**Ga2InCuO4 (P-6m2): finding the biaxial strain in the (10-10) plane that gives a chosen strain normal to the plane**

For Ga2InCuO4 (P-6m2) I wanted the biaxial strain in the (10-10) plane at which the strain normal to the plane reaches -0.95 %, within 0.10 %. I searched for it with PBE calculations in CP2K. The available settings are -1.6, -0.8, +0.8 and +1.6 %. No runs are possible between or beyond these values.

The first run, at -0.8 %, gave 0.52 %. The value so far is too high. Since a crystal that is stretched in a plane usually gets thinner across it, I moved to +0.8 %, which gave -0.50 %. A straight line through the last two runs reaches the target at about +1.51 %. The nearest setting available is +1.6 %, and it gave -0.97 %. Since this lies within the tolerance, no further runs were needed. The search took three runs in total.